Goal: a Drude plasma energy of 5.78 eV, within 0.03 eV, among 13 crystals of space group Cmmm that contain nickel. Candidates are calculated singly with PBE in VASP. From earlier calculations, the candidates have the following volumes per atom:

| candidate | volume per atom (Å³) |
|---|---|
| Fe2NiPt | 12.77 |
| CoNi2Ru | 11.79 |
| CoNiPd2 | 13.28 |
| NiPtRu2 | 13.65 |
| CoNiPt2 | 13.45 |
| CoNiCu2 | 11.44 |
| Fe2CoNi | 11.33 |
| Co2NiPt | 12.31 |
| CoNi2Pd | 12.16 |
| NiCu2Pt | 12.81 |
| CoNi2Cu | 11.14 |
| FeCoNi2 | 11.10 |
| Al3Ni | 14.26 |

For crystals of space group Cmmm that contain nickel, earlier results link volume per atom and Drude plasma energy: where the volume per atom is larger, the Drude plasma energy is mostly higher. This trend guides the choice. The first candidate is CoNiPd2, with a Drude plasma energy of 5.96 eV. The result is too high. With a smaller volume per atom of 12.77 Å³, Fe2NiPt is next and gives 5.89 eV. Joining the last two results by a straight line gives a volume per atom of about 11.97 Å³. Among those left, CoNi2Ru, at 11.79 Å³, is nearest. Its result is 5.77 eV. This crystal is the one sought, and the search ends.